# Which of the crystals that contain copper has the wanted maximum zone-centre phonon frequency without LO shift

We have 12 crystals that contain copper. We want one whose maximum zone-centre phonon frequency without LO shift is 503 cm⁻¹, give or take 10 cm⁻¹. Candidates are calculated one by one with SevenNet-l3i5 in SevenNet 0.13.0. The known values of mean atomic mass for the candidates are as follows.

| candidate | structure | mean atomic mass (u) |
|---|---|---|
| NiCu2AuSn4 | P3m1 | 107 |
| Ga2Cu9Au | P3m1 | 76 |
| CuBi2O6 | P4_2/mnm | 64 |
| CuAuPtSn | F-43m | 144 |
| MgCd3Cu2O6 | P3m1 | 49 |
| Al2Cu3S6 | R3 | 40 |
| CuBiO3 | R-3c | 64 |
| Cu7Ir | P4/mmm | 80 |
| Cu4AgPt | Pm | 93 |
| Al4CdCuO8 | F-43m | 29 |
| Cu5AuSn2 | Pmm2 | 94 |
| Ni2Cu3Rh3 | R-3m | 77 |

Among crystals that contain copper, a higher mean atomic mass mostly goes with a lower maximum zone-centre phonon frequency without LO shift. We use this to choose the next candidate.

The first candidate is Cu4AgPt. Its maximum zone-centre phonon frequency without LO shift comes out at 235 cm⁻¹. A lower mean atomic mass should bring the value up. So we try MgCd3Cu2O6, at 49 u. The result is 508 cm⁻¹. The search ends here. This crystal is the one.